Finding the strain along [100] under uniaxial stress at which Ga3AlN4 (Pmc2_1) attains a chosen density

This section concerns the strain along [100] under uniaxial stress needed for the density of Ga3AlN4 (Pmc2_1) to reach 5.52 g/cm³, within a tolerance of 0.01 g/cm³. I ran PET-OMAD-S calculations in UPET 0.3.1 at successive settings. Calculations can be carried out only at the following settings: -3, -1.5, 0, +1.5 and +3 %.

I began at +1.5 % and obtained 5.40 g/cm³. It is known that stretching a crystal usually lowers its density. As my value so far was too low, I moved to 0 %, where the calculation gave 5.44 g/cm³. A straight line through the last two runs reaches the target at about -3.0 %. The nearest available setting is -3 %, which gave 5.52 g/cm³. With this value inside the tolerance, I stopped the search after three runs in total.